# Finding the biaxial strain in the (0001) plane that gives GeBi2Sb2Te7 (P3m1) a chosen mean nearest-neighbour distance

I tried to determine the biaxial strain in the (0001) plane at which GeBi2Sb2Te7 (P3m1) reaches a mean nearest-neighbour distance of 3.0422 Å, allowing a deviation of 0.0020 Å. All runs were done with rev-vdW-DF2 in VASP 6.6.1. Only -2.4, -1.6, -0.8 and 0 % could be used as settings in my runs.

I started at 0 % and got 3.0547 Å. The value so far was too high. Since stretching a crystal usually moves its atoms apart, I moved to -1.6 %, which gave 3.0383 Å.

Between -1.6 % and 0 % the result passes the target, so I ran -0.8 % next. This gave 3.0466 Å. So the search ended here. The settings -1.6 % and -0.8 % are next to each other, and their results bracket 3.0422 Å without either being close enough. I report -1.6 % as the closest, with 3.0383 Å. Drawing a straight line between the two results, I estimate that the target would be reached at about -1.22 %.